Here's the question. We have 15 crystals of space group Cmc2_1. Which one has a band gap of 3.74 eV, within 0.20 eV? We calculate the band gap with r2SCAN in the unnamed plane-wave code, one candidate at a time.

Each candidate has a known volume per atom from earlier calculations. They are listed below.

```json
[
  {"candidate": "La2Ti2O7", "volume per atom (Å³)": 12.685},
  {"candidate": "SrZnF4", "volume per atom (Å³)": 13.666},
  {"candidate": "Zn2CdSeS2", "volume per atom (Å³)": 22.325},
  {"candidate": "Mg2SbN3", "volume per atom (Å³)": 13.502},
  {"candidate": "TaAlO4", "volume per atom (Å³)": 11.862},
  {"candidate": "ZrHf2AlN", "volume per atom (Å³)": 16.922},
  {"candidate": "NbBiO4", "volume per atom (Å³)": 13.905},
  {"candidate": "Sr2MgSb2", "volume per atom (Å³)": 34.301},
  {"candidate": "CuPtAsS2", "volume per atom (Å³)": 17.501},
  {"candidate": "Cd3TeSe2", "volume per atom (Å³)": 30.865},
  {"candidate": "Ge2As2O", "volume per atom (Å³)": 21.671},
  {"candidate": "Ag2SiSe3", "volume per atom (Å³)": 24.741},
  {"candidate": "Ga2BP3", "volume per atom (Å³)": 16.948},
  {"candidate": "ZnPbF4", "volume per atom (Å³)": 13.890},
  {"candidate": "ZrGeTe4", "volume per atom (Å³)": 31.444}
]
```

Earlier results on crystals of space group Cmc2_1 tell us something. Volumes per atom and band gaps mostly move in opposite directions there. A larger volume per atom points to a smaller band gap. That guides the search.

We start with ZrHf2AlN. Its band gap comes out at 0.00 eV.

The value is too low, so we move to a smaller volume per atom. We take TaAlO4 (11.862 Å³) and get 3.85 eV.

That is within the tolerance of the target. So we have found it, after two runs.